Here, 10 crystals that contain silicon are candidates, and the task is to find one whose volume per atom is 12.57 Å³, within 0.40 Å³. Volume per atom is calculated for each in turn with LDA in CP2K.

Known values of mean atomic mass for all candidates are as follows.

| candidate | mean atomic mass (u) |
|---|---|
| Si7C (I-42m) | 26.08 |
| Si4GeC5 (I-4m2) | 24.50 |
| CaNi2Si2 (I4/mmm) | 42.73 |
| Si4Ge3C (P-43m) | 42.78 |
| Si2Ge (Imm2) | 42.93 |
| SiC (Pmma) | 20.05 |
| Mg3SiSe (P3m1) | 35.99 |
| Si3Sn4C9 (P3m1) | 41.70 |
| Si6GeSn (R3m) | 44.98 |
| Al2Si2TeS (P2/m) | 44.97 |

Earlier results for crystals that contain silicon show that those with a higher mean atomic mass mostly have a larger volume per atom, and this guides the choice.

For the first candidate, CaNi2Si2, the result is 14.40 Å³. Si3Sn4C9 follows, as its mean atomic mass of 41.70 u is lower and the last result was too high. The result is 12.48 Å³. This is within the tolerance of the target, so this crystal is the one sought.